Question: which of the 10 crystals that contain bismuth reaches an effective hole mass of 0.599 mₑ, within 0.060 mₑ? It is answered by calculating one candidate at a time with GLLB-SC in GPAW. The crystal structures were relaxed beforehand with another method, PBE.

For each candidate, earlier calculations provide the band gap:

| candidate | structure | band gap (eV) |
|---|---|---|
| BaSrMg4Bi4 | P-3m1 | 1.3 |
| BiVO4 | I4_1/amd | 3.9 |
| Li3Bi | P6_3/mmc | 1.2 |
| AlBiO3 | R3m | 5.0 |
| Ti3Bi4O12 | C2/m | 3.8 |
| ZnCdBi4S8 | I-4 | 2.3 |
| K2CuBiBr6 | Fm-3m | 1.9 |
| Ca2Mg4Bi3Sb | Cm | 1.7 |
| GaIn2BiSe6 | R3 | 1.4 |
| BiSbSe3 | Cc | 1.5 |

Among crystals that contain bismuth, a larger band gap has mostly gone with a larger effective hole mass in earlier results, so the search uses this as a guide.

Starting with ZnCdBi4S8, the result is 1.271 mₑ.

The result lies above the target, so Li3Bi, whose band gap is smaller at 1.2 eV, is tried. It gives 0.295 mₑ.

Next comes BiSbSe3, whose band gap of 1.5 eV is nearest to 1.5 eV, where a straight line through the last two results reaches the target. It gives 0.726 mₑ.

By a linear estimate from the last two results, the target lies at a band gap near 1.4 eV. Closest among the rest is GaIn2BiSe6, at 1.4 eV, which gives 0.639 mₑ.

This is the crystal that was looked for, so the search ends here.